# Finding a match for a specified surface energy among films that contain tin

The goal was to identify which of 13 films that contain tin has a surface energy of 0.382 J/m² to within 0.030 J/m². For this purpose, the surface energy was calculated with PET-OMat-S in UPET, one candidate after another.

Values of the mean nearest-neighbour distance for all candidates are available from earlier calculations and are listed below.

```
candidate,crystal structure,film,mean nearest-neighbour distance (Å)
AuPd2Sn2(11-20),P3m1,6.7 Å,2.728
Sc2Ni2SnTe(11-20),R3m,6.4 Å,2.566
GeSn2Pb(11-20),P3m1,4.6 Å,2.740
PdPtSn8(100),C222,12.9 Å,2.748
SnPbO3(110),Cmcm,9.3 Å,2.116
SnSe(001),rock salt,12.0 Å,2.773
Ni3Sn4(001),C2/m,15.0 Å,2.581
SnSb(001),rock salt,12.4 Å,2.968
PdSn4(110),Ccce,8.4 Å,2.726
GeSn(10-10),NiAs type,17.8 Å,2.904
Mg2ZnNiSn2(11-20),R3m,8.7 Å,2.611
NbSn2(010),Fddd,4.9 Å,2.790
PdSn(010),Pnma,7.8 Å,2.680
```

Among films that contain tin, earlier results indicate that a larger mean nearest-neighbour distance is mostly accompanied by a lower surface energy. This relation was used to select the next candidate.

The search started with SnPbO3(110), whose surface energy comes out as 0.668 J/m². As the value lies above the target, the search continued with Sc2Ni2SnTe(11-20), which has a larger mean nearest-neighbour distance of 2.566 Å and gives 1.228 J/m². The result for Sc2Ni2SnTe(11-20) did not follow the expected trend and moved away from the target, a reminder that the mean nearest-neighbour distance is not all that matters. The search went on from there. As the value lies above the target, the search continued with SnSb(001), which has a larger mean nearest-neighbour distance of 2.968 Å and gives 0.169 J/m². A straight line through the last two results puts the target at a mean nearest-neighbour distance of about 2.887 Å. Of the candidates left, GeSn(10-10) comes nearest, with 2.904 Å. It gives 0.373 J/m². This candidate is accordingly the crystal in question, which brought the search to an end.